For CsBr (rock salt), the pressure yielding a lattice parameter a of 6.913 Å to within 0.020 Å is sought. PBEsol calculations with VASP are used for this purpose. The search was confined to the discrete settings 0, 1, 2 and 3 GPa.

The first run, at 0 GPa, gives 7.200 Å.

2 GPa was tried next, because the value so far was too high and pressure usually shortens the lattice parameters. It gave 6.926 Å. This satisfies the target of 6.913 Å: at 2 GPa, a value of 6.926 Å is obtained after two runs.